### Worked example: choosing from crystals of four elements by maximum zone-centre phonon frequency without LO shift

Which of 11 crystals of four elements has a maximum zone-centre phonon frequency without LO shift of 773.4 cm⁻¹, to within 20.0 cm⁻¹? The maximum zone-centre phonon frequency without LO shift is calculated with PBE in the unnamed code, one candidate at a time. For each candidate the mean nearest-neighbour distance has been calculated before, and the values are listed in the table.

```
candidate    structure  mean nearest-neighbour distance (Å)
Al4SbAs2P           Cm                               2.4579
CoIrSiGe          P2_1                               2.3900
Y2ScAlN4          R-3m                               2.2788
Cs4NbBiBr12       R-3m                               2.9346
CdCu2GeSe4       I-42m                               2.4667
Y2TiAlO6        P4/mmm                               2.0269
ZrHf2Pb3O9       P-3m1                               2.2318
In6As3P2N         P31m                               2.4446
Si4GeSnN8           Pm                               1.7723
Mg3HgSeS3         P3m1                               2.5005
Ba4MgZr5O15       Cmmm                               2.2359
```

Previous results for crystals of four elements suggest that a larger mean nearest-neighbour distance generally accompanies a lower maximum zone-centre phonon frequency without LO shift. The choice of candidate is guided by this.

The first candidate is In6As3P2N, whose maximum zone-centre phonon frequency without LO shift comes out at 452.4 cm⁻¹. The result is below the target. The next candidate should have a smaller mean nearest-neighbour distance, and Y2TiAlO6, at 2.0269 Å, gives 727.7 cm⁻¹. The target has not been reached, and so the next choice is Si4GeSnN8, with a smaller mean nearest-neighbour distance (1.7723 Å). This gives 1038.8 cm⁻¹. The search closes without a result. Both the rule used to choose candidates and the values computed so far point to a mean nearest-neighbour distance in the interval from 1.7723 Å to 2.0269 Å, and no candidate left untested lies in it. Of the crystals examined, Y2TiAlO6 came closest, at 727.7 cm⁻¹.